Calculations with PET-OMat-S in UPET are made for one candidate after another, to find which of 11 crystals that contain copper has a transverse speed of sound of 2.381 km/s within 0.050 km/s. For each candidate, previous calculations provide the mean nearest-neighbour distance, as shown below.

| candidate | structure | mean nearest-neighbour distance (Å) |
|---|---|---|
| Ta2AlCu | P4/mmm | 2.78 |
| NiCuAu2Sn2 | Immm | 2.70 |
| InTlCu2Se2S2 | C2 | 2.41 |
| Ni2CuSn | Amm2 | 2.57 |
| Al3CuRu2 | Cmmm | 2.56 |
| NiCuAuSn | Pmm2 | 2.67 |
| NiCuAg2Sn2 | Immm | 2.69 |
| CuAuPtRu | Pmm2 | 2.68 |
| CeCuBi | half-Heusler | 2.93 |
| CoNi2Cu2 | R-3m | 2.48 |
| Cu3Ru | P4/mmm | 2.56 |

Among crystals that contain copper, a larger mean nearest-neighbour distance has in earlier results mostly gone with a lower transverse speed of sound. The search makes use of this.

The first candidate is NiCuAu2Sn2, whose transverse speed of sound comes out as 1.535 km/s. Since the result is too low, Al3CuRu2 is chosen next for its smaller mean nearest-neighbour distance of 2.56 Å. The result is 3.691 km/s. The last two results, joined by a straight line, point to a mean nearest-neighbour distance near 2.65 Å. The closest remaining candidate, NiCuAuSn (2.67 Å), gives 1.525 km/s. The value lies below the target. The next candidate has a smaller mean nearest-neighbour distance: Ni2CuSn, at 2.57 Å, which gives 2.348 km/s. The crystal therefore meets the requirement, and the search stops after four runs.